**Which of the crystals of space group P-3m1 that contain nitrogen has the wanted longitudinal speed of sound**

Question: which of 10 crystals of space group P-3m1 that contain nitrogen has a longitudinal speed of sound of 8.14 km/s, within 0.10 km/s? The longitudinal speed of sound is calculated with MACE-MPA-0 in MACE 0.3.16, one candidate at a time.

Known beforehand is the mean atomic mass of every candidate:

| candidate | mean atomic mass (u) |
|---|---|
| ZrHfTiN3 | 60 |
| AlIn2N3 | 50 |
| ZrHfTaN3 | 82 |
| WMoN2 | 77 |
| Zr3C2N | 52 |
| Ti3C2N | 30 |
| ZrTaN2 | 75 |
| Zr3HfW2N6 | 75 |
| TiNb2CN2 | 46 |
| Hf3C2N | 96 |

Guide: among crystals of space group P-3m1 that contain nitrogen, earlier results link a higher mean atomic mass with a lower longitudinal speed of sound in most cases.

Ti3C2N is calculated first and gives 10.44 km/s.

To lower the result, the next crystal has a higher mean atomic mass: ZrHfTiN3, 60 u, giving 7.05 km/s.

A linear estimate puts the target at a mean atomic mass of about 50 u. AlIn2N3, at 50 u, is the nearest remaining candidate and gives 6.79 km/s.

Here the rule of thumb fails: AlIn2N3 moved the result away from the target. Mean atomic mass is not the whole story. The search goes on. To raise the result, the next crystal has a lower mean atomic mass: TiNb2CN2, 46 u, giving 8.18 km/s.

That is the crystal we were looking for, found after four runs.